Calculations with rVV10 in VASP were run on one candidate at a time to find which of 13 crystals that contain bismuth had a minimum direct gap of 2.260 eV, within 0.080 eV.

Earlier calculations had already given formation energy for every candidate. These values are listed below.

| candidate | formation energy (eV/atom) |
|---|---|
| BiSbAs2O8 (Pm) | −1.3864 |
| Ge2BiSbTe5 (P3m1) | −0.1344 |
| InBiSe3 (R3m) | −0.4190 |
| TaSn2BiO6 (Pmm2) | −1.8559 |
| InBiTe2Se (R3m) | −0.2889 |
| GeBi4Te7 (P-3m1) | −0.2052 |
| InGeBi3Te7 (P3m1) | −0.2010 |
| Y2Bi2Te3S3 (Pm) | −1.0139 |
| TaPb2BiO6 (Pmm2) | −1.8838 |
| GeBi3SbTe7 (P3m1) | −0.1840 |
| Sr2TaBiO6 (Pmm2) | −2.6289 |
| SiBiTe3 (R-3) | −0.1572 |
| GeBiSb3Te7 (P3m1) | −0.1414 |

In earlier results for crystals that contain bismuth, a smaller minimum direct gap was mostly found where the formation energy was higher. This trend guided the search. For the first candidate, TaSn2BiO6, the calculated minimum direct gap was 1.637 eV. Being too low, the value called for a crystal with a lower formation energy. Sr2TaBiO6, at −2.6289 eV/atom, was chosen and gave 2.231 eV. With a result within the tolerance around the target of 2.260 eV, this crystal was taken as the match after two runs.